The target is a density of states near the Fermi level of 0.410 states/eV per atom for LuH2 (fluorite), with a tolerance of 0.010 states/eV per atom. We vary the share of Lu replaced by Ti and compute each setting with PBE in FLEUR MaX-R8.1. We take the crystal structures as relaxed with PBEsol and do not relax them again. We restrict the calculations to the settings 25, 50, 75 and 100 %, since the setup admits no others.

We start at 100 % and obtain 0.445 states/eV per atom. An extreme setting opens the search, and its result exceeds the target. The remaining candidates therefore all lie on one side. The protocol now runs 75 % and records 0.411 states/eV per atom. This is close enough to the target of 0.410 states/eV per atom, and the protocol ends after two runs.